## Crystals that contain niobium: search by density of states near the Fermi level

The goal is to find, among 17 crystals that contain niobium, one with a density of states near the Fermi level of 0.26 states/eV per atom ± 0.03 states/eV per atom. Each candidate is calculated with PW91 in VASP.

The mean nearest-neighbour distance of each candidate is known from earlier calculations:

```
candidate	structure	mean nearest-neighbour distance (Å)
Nb2Al	P6_3/mmc	2.715
NbMo	R-3m	2.749
NbSi2	P6_222	2.596
NbW	Cmmm	2.802
ScNb2	P6_3/mmc	2.819
NbWSi3Ge	Amm2	2.676
Nb2C	CdI2 type	2.199
Nb2Hg	P6_3/mmc	2.799
Nb2VSi5Ge	I4mm	2.645
Sr2TiNbO6	P4/mmm	2.150
NbCrW3N5	P3m1	2.160
TiNbPb2O6	P4/mmm	2.153
NbPt	NiAs type	2.705
TaNbSi	P3m1	2.557
TiNb2Re	P2/m	2.724
NbAlW3N5	P3m1	2.169
NbP	rock salt	2.548
```

Previous results for crystals that contain niobium show mean nearest-neighbour distance and density of states near the Fermi level rising together in most cases, with a larger mean nearest-neighbour distance usually paired with a higher density of states near the Fermi level. This guides the selection.

The first candidate is TaNbSi, with a density of states near the Fermi level of 0.49 states/eV per atom.

The result is above the target. We move to a smaller mean nearest-neighbour distance and try Nb2C (2.199 Å), which gives 0.47 states/eV per atom.

That is too high, so a crystal with a smaller mean nearest-neighbour distance comes next: Sr2TiNbO6, with a mean nearest-neighbour distance of 2.150 Å. It gives 0.21 states/eV per atom.

From a linear estimate, the target lies at a mean nearest-neighbour distance of about 2.159 Å. Among the candidates left, NbCrW3N5 is closest with 2.160 Å, giving 0.60 states/eV per atom.

Above the target, so the search turns to a smaller mean nearest-neighbour distance. TiNbPb2O6, at 2.153 Å, yields 0.26 states/eV per atom.

With this result, the sought crystal is found and the search is complete.